There are 10 crystals of four elements to choose from. We want one with an effective electron mass of 0.27 mₑ, give or take 0.02 mₑ. We calculate one candidate at a time with LDA in SIESTA 5.4.2. The structures used here come from an earlier relaxation with r2SCAN.

Earlier calculations give the band gap for each candidate. They are listed in the table below.

```
candidate             band gap (eV)
AlGaInP3 (P6_3mc)              0.92
ZnCd2WN4 (Pc)                  1.54
Zn4AlGaO7 (P6_3/mmc)           1.32
ZrHfGe2O8 (P2)                 2.94
Y2ScInN4 (Cmme)                0.67
Ba3HfSn2O9 (P4/mmm)            1.22
ZnH8Br2N4 (C2/m)               4.29
Cd4TeSeS2 (P1)                 0.40
Li2TaNbO6 (R-3)                2.72
Mg3AlGaO6 (R3m)                3.06
```

Among crystals of four elements, a larger band gap mostly goes with a larger effective electron mass. This is known from earlier results. It guided my choice. For Ba3HfSn2O9, the first candidate, we get 0.23 mₑ. This is too low. So we pick a crystal with a larger band gap: ZnCd2WN4, with 1.54 eV. It gives 0.79 mₑ. Fitting a straight line to the last two results, we expect the target at a band gap of about 1.24 eV. The best match left is Zn4AlGaO7, with 1.32 eV. This gives 0.25 mₑ. The value is close enough to 0.27 mₑ. This crystal is the answer.